**Search over biaxial strain in the (0001) plane for the band gap of MgGeN2 (R-3m)**

The aim is the biaxial strain in the (0001) plane at which MgGeN2 (R-3m) has a band gap of 3.4 eV, within 0.1 eV. Runs with GLLB-SC in GPAW 26.7.0 are used to find it. Before these calculations, all structures had been relaxed with PBEsol. Runs are available only at -1.5, 0, +1.5 and +3 %.

The run at 0 % comes first and gives 4.3 eV. This is too high, and one run does not show which way to go. A second run at −1.5 % gives 4.5 eV. The direction was wrong. On the other side, at +1.5 %, the result is 4.1 eV. Still short of the target after a step in the right direction, the search moves on to +3 %: 3.5 eV. The value is close enough to the target, so no further run is needed. The search took four runs.